**Matching a wanted mean nearest-neighbour distance among crystals of three elements**

I had 16 crystals of three elements and wanted one with a mean nearest-neighbour distance of 2.4302 Å, give or take 0.0400 Å. Using PBE in GPAW 26.7.0, I calculated the mean nearest-neighbour distance for one candidate after another.

Here is the mean atomic mass of each candidate, known in advance:

| candidate | structure | mean atomic mass (u) |
|---|---|---|
| InCuAu | P3m1 | 125.1 |
| Nb3WSi4 | Pm | 71.9 |
| Lu2ScTl9 | P-3m1 | 186.2 |
| Si6GeC | P3m1 | 31.6 |
| GaIr2As | P-6m2 | 132.3 |
| MnFeO2 | I4_1/amd | 35.7 |
| B2BiAs | P-4m2 | 76.4 |
| BeNiCu2 | P4/mmm | 48.7 |
| NiPtSi | half-Heusler | 94.0 |
| KNaTe | Pnma | 63.2 |
| TiNbAl2 | Pmmm | 48.7 |
| GeSnSe2 | Cm | 87.3 |
| SnC3O8 | C2/m | 23.6 |
| MnNi2Sn | Heusler | 72.8 |
| Hf8AlGa3 | P422 | 138.7 |
| InTlTe2 | I4/mcm | 143.6 |

Among crystals of three elements, earlier results suggest that a higher mean atomic mass mostly goes with a larger mean nearest-neighbour distance. That gave me a way to choose. I began with B2BiAs and got 2.1917 Å. The value is too low, so the next candidate has a higher mean atomic mass: NiPtSi, at 94.0 u, giving 2.4041 Å. This is the crystal I was looking for, and the search ends after two runs.